**Locating the biaxial strain in the (111) plane at which YN (rock salt) reaches the wanted mean nearest-neighbour distance**

Goal: find the biaxial strain in the (111) plane at which the mean nearest-neighbour distance of YN (rock salt) reaches 2.4383 Å, within 0.0010 Å. We run r2SCAN calculations in the unnamed code. The setup allows runs at -1.5, -1, -0.5 and 0 % and at no other settings.

Starting point -0.5 %. Result: 2.4417 Å. So far the value is too high, and stretching a crystal usually moves its atoms apart. This points to -1 % as the next setting. It gives 2.4355 Å. The search ends here without a setting that fits. Results for -1 % and -0.5 % lie on either side of 2.4383 Å, and neither is close enough. Of the two, -1 % is closest, giving 2.4355 Å. Interpolating linearly between them gives about -0.77 %.